### Ti (fcc): adjusting pressure to reach a prescribed mean nearest-neighbour distance

The question addressed is which pressure brings the mean nearest-neighbour distance of Ti (fcc) to 2.871 Å, within 0.004 Å. Answers are obtained from SevenNet-l3i5 calculations carried out in SevenNet 0.13.0. Within this study, a crystal can be evaluated at 0, 4, 8 and 12 GPa only.

A first calculation is made at 0 GPa and returns 2.905 Å.

So far the value is too high. It is known that pressure usually brings the atoms closer together. The search therefore moves to 8 GPa, and the result is 2.842 Å.

According to a linear estimate based on the last two runs, the target should be met at about 4.3 GPa. At 4 GPa, the nearest setting that can be used, the result is 2.872 Å.

This agrees with the target of 2.871 Å within the tolerance, and the search ends after three runs.